The target is a density of 2.661 g/cm³ for SiGeO4 (P321), within 0.009 g/cm³. I varied the biaxial strain in the (0001) plane and calculated each setting with r2SCAN in VASP. At the moment the only settings I can compute are -2, -1, 0, +1 and +2 %.

The first run, at +2 %, gives 2.635 g/cm³. The current value is too low. The relevant fact here is that stretching a crystal usually lowers its density. Following it, the next setting is 0 %. That run gives 2.727 g/cm³. Drawing a straight line through the last two points puts the target near +1.4 %. The nearest setting I can use is +1 %. It gives 2.681 g/cm³. So there is no setting that works. 2.661 g/cm³ lies between what +1 % and +2 % give, and they are adjacent. Both results are outside the tolerance. Of the two, +1 % is closer at 2.681 g/cm³. A straight-line estimate gives about +1.4 % for the target.